### Which of the crystals that contain rubidium has the volume per atom we need

The question was which of these 15 crystals that contain rubidium reaches a volume per atom of 30.1 Å³, give or take 0.9 Å³. I worked through them one by one with AM05 in SIESTA. Here are the candidates with their mean atomic mass, which I had beforehand:

<table>
<tr><th>candidate</th><th>mean atomic mass (u)</th></tr>
<tr><td>Cs4RbCa2As3 (I4/mmm)</td><td>92</td></tr>
<tr><td>Rb2GeS3 (C2/m)</td><td>57</td></tr>
<tr><td>Rb3K3Ag2O2 (P-4m2)</td><td>62</td></tr>
<tr><td>Rb2CdPbI6 (P4/mmm)</td><td>125</td></tr>
<tr><td>RbNaHI (P4mm)</td><td>59</td></tr>
<tr><td>RbZn2BBr2O3 (R32)</td><td>48</td></tr>
<tr><td>Rb2PNO6 (Pm)</td><td>31</td></tr>
<tr><td>Rb2S3N2O3 (Pm)</td><td>34</td></tr>
<tr><td>RbKCd2F6 (Fm-3m)</td><td>46</td></tr>
<tr><td>CsRbP2H4O8 (Pm)</td><td>26</td></tr>
<tr><td>Rb2Au6P2IBr (P3m1)</td><td>135</td></tr>
<tr><td>RbNa3F4 (Pm-3m)</td><td>29</td></tr>
<tr><td>RbLaO2 (R-3m)</td><td>64</td></tr>
<tr><td>RbTlSnF6 (P3m1)</td><td>58</td></tr>
<tr><td>Rb2SnCl6 (Fm-3m)</td><td>56</td></tr>
</table>

The choice was guided by earlier results on crystals that contain rubidium: those with a higher mean atomic mass mostly also have a larger volume per atom. I started with Rb3K3Ag2O2, whose volume per atom came out at 32.4 Å³. That was too high. I tried Rb2SnCl6 next, with a mean atomic mass of 56 u, which is lower, and found 30.4 Å³. So this one fits, and I did not need to look further.